We want the share of S replaced by Se that brings the maximum zone-centre vibration frequency of CdS (zinc blende) to 230 cm⁻¹, to within 20 cm⁻¹. Calculations with WC in SIESTA are used to find it. In this workflow the setting can take the values 0, 25, 50, 75 and 100 % and nothing in between.

We start at 0 % and obtain 299 cm⁻¹. The first run used the setting at one end of the available range, and its result was too high. That leaves only the settings on one side, so the workflow moves on to 25 %, which gives 291 cm⁻¹. That step helped but did not reach the target. A run further on, at 75 %, gives 275 cm⁻¹. The result moved toward the target without reaching it, so the next run goes further, to 100 %, and gives 195 cm⁻¹. The search ends without a setting inside the tolerance. The target of 230 cm⁻¹ falls between the results of 75 % and 100 %, two neighbouring settings, but neither lands close enough. The better of them is 100 %, at 195 cm⁻¹. Linear interpolation between the two results gives about 89 % for the target.